**Finding the biaxial strain in the (0001) plane that gives Co4Si3Ge (R3) the wanted volume per atom**

Our question is this: which biaxial strain in the (0001) plane brings the volume per atom of Co4Si3Ge (R3) to 10.83 Å³, to within 0.01 Å³? To find out, we run calculations with r2SCAN in GPAW 26.7.0. The available settings are -1, -0.5, 0, +0.5 and +1 %, and runs can only be done at these values.

For a start, we try 0 %, which gives 10.96 Å³. The value so far is too high. Since stretching a crystal usually gives it more volume, the next run uses -0.5 %, and it gives 10.90 Å³. A linear estimate based on the last two runs points to about -1.08 %. At -1 %, the nearest available setting, the result is 10.83 Å³. This result is within the tolerance, and we are done after three runs.

For an overview, the following table collects all the runs in the order they were carried out.

| strain (%) | volume per atom (Å³) |
|---|---|
| 0 | 10.96 |
| -0.5 | 10.90 |
| -1 | 10.83 |